A search of crystals that contain carbon for a given shear modulus

Target: a shear modulus of 103.33 GPa, within 5.00 GPa, among 11 crystals that contain carbon. Method: PET-OMat-S in UPET 0.3.1, one candidate per run.

Earlier calculations give the formation energy for every candidate, as the following table shows.

| candidate | formation energy (eV/atom) |
|---|---|
| Si7GeSnC3 (Cm) | 0.2914 |
| TaWMoC2 (R3m) | -0.1589 |
| NbC (zinc blende) | 0.0283 |
| V4WCN4 (P3m1) | -0.8879 |
| ZrMo2CN2 (I4/mmm) | -0.4681 |
| Nb6CN5 (P2/m) | -0.8682 |
| Mn6Cd2CN (P4/mmm) | -0.0569 |
| PtSnPb4C4 (P3m1) | 1.1109 |
| ThIn4C4 (I4/m) | 0.7307 |
| ZrHf4C2N3 (Imm2) | -1.5382 |
| TaVC2 (P3m1) | -0.0413 |

For crystals that contain carbon, earlier results suggest that the formation energy and the shear modulus mostly move in opposite directions. Candidates with a higher formation energy are therefore expected to have a lower shear modulus.

Candidate 1 is ThIn4C4, giving 40.69 GPa.

The value is too low. We move to a lower formation energy and take TaVC2 (-0.0413 eV/atom), which gives 59.17 GPa.

The result lies below the target, which points to a lower formation energy. The next candidate is ZrMo2CN2, with -0.4681 eV/atom, and it gives 101.96 GPa.

The result matches the target of 103.33 GPa within the tolerance, and this crystal is the one sought. The search ends after three runs.